This entry records a search over biaxial strain in the (001) plane for SnP (I4mm). The target is a volume per atom of 21.59 Å³, within 0.04 Å³, and each run is a WC calculation in Quantum ESPRESSO. The available runs cover -3, -2, -1 and 0 % and nothing in between.

The run at 0 % comes out at 21.89 Å³. At this point the value was too high, and it is known that stretching a crystal usually gives it more volume. Following that, I tried -1 %, which gave 21.61 Å³. This result meets the target within the tolerance, and two runs were enough.